Search among elemental crystals for a prescribed elastic constant C11

Among 13 elemental crystals, a crystal with an elastic constant C11 of 34.69 GPa, within 7.00 GPa, was sought. The elastic constant C11 was calculated for one candidate at a time with PET-OMat-S in UPET 0.3.1.

The candidates and their mean nearest-neighbour distances, as obtained in earlier calculations, are as follows.

```
candidate	mean nearest-neighbour distance (Å)
Te (P3_221)	2.885
Cu (fcc)	2.554
Ag (hcp)	2.931
Rb (bcc)	4.894
Sc (fcc)	3.267
K (bcc)	4.558
La (fcc)	3.728
Ag (bcc)	2.855
Mn (bcc)	2.449
In (I4/mmm)	3.344
Ge (fcc)	3.012
Tc (fcc)	2.735
Na (I4/mmm)	3.634
```

The choice of candidates relied on earlier results for elemental crystals, in which the elastic constant C11 is mostly lower where the mean nearest-neighbour distance is larger.

For Ag (bcc), the first candidate, the calculated elastic constant C11 is 84.31 GPa.

Too high. Moving to a larger mean nearest-neighbour distance, the next candidate is Sc (3.267 Å), which yields 63.30 GPa.

Connecting the last two results by a straight line gives a mean nearest-neighbour distance of about 3.828 Å for the target. The next candidate, La (3.728 Å), gives 30.43 GPa.

The result matches the target of 34.69 GPa within the tolerance, so this is the crystal sought.